Among 13 films with (110) faces, we look for one with an electron affinity of 4.383 eV ± 0.080 eV. Candidates are calculated one by one with PBEsol in GPAW 26.7.0.

From earlier calculations, the candidates have the following mean nearest-neighbour distances:

| candidate | crystal structure | film | mean nearest-neighbour distance (Å) |
|---|---|---|---|
| Nb2O5(110) | C2/m | 7.3 Å | 1.82 |
| BaS(110) | rock salt | 11.4 Å | 3.07 |
| ZnSiAs2(110) | I-42d | 4.0 Å | 2.32 |
| MgSe(110) | zinc blende | 10.5 Å | 2.53 |
| CsBrF(110) | I4/mmm | 12.1 Å | 2.57 |
| NaI(110) | rock salt | 9.0 Å | 3.09 |
| Sc2Si2O7(110) | C2/m | 10.2 Å | 1.72 |
| CuCl(110) | zinc blende | 7.5 Å | 2.24 |
| Ga2GeS(110) | I-42d | 15.8 Å | 2.42 |
| CsYHgSe3(110) | Cmcm | 8.1 Å | 2.78 |
| Ge3C2(110) | Imm2 | 11.4 Å | 2.03 |
| TiO2(110) | C2/m | 7.1 Å | 1.82 |
| ZnO(110) | zinc blende | 6.5 Å | 1.90 |

The choice uses a trend from earlier results for films with (110) faces: where the mean nearest-neighbour distance is larger, the electron affinity is mostly smaller.

First candidate: CuCl(110), with 3.880 eV. The value falls short of the target, so the choice moves to a smaller mean nearest-neighbour distance. ZnO(110) (1.90 Å) gives 4.688 eV. The last two results give a linear estimate of about 2.03 Å for the mean nearest-neighbour distance. Among the rest, Ge3C2(110) (2.03 Å) is nearest. It gives 4.425 eV. That is the crystal we were looking for, found after three runs.